Calculations in MACE with MACE-MPA-0 are used here. They should find the biaxial strain in the (100) plane at which YIn3N4 (Cmmm) reaches an in-plane stress of 4.8 GPa, within 0.5 GPa. We may pick from -1.5, -0.75, +0.75 and +1.5 %. No other setting can be run.

We start at -0.75 %. The result is -2.4 GPa.

We know that more stretching needs more tensile stress. The current value is too low. This points to +1.5 % as the next setting. The result is 4.5 GPa.

Close enough. The target of 4.8 GPa is reached, and the search ends after two runs.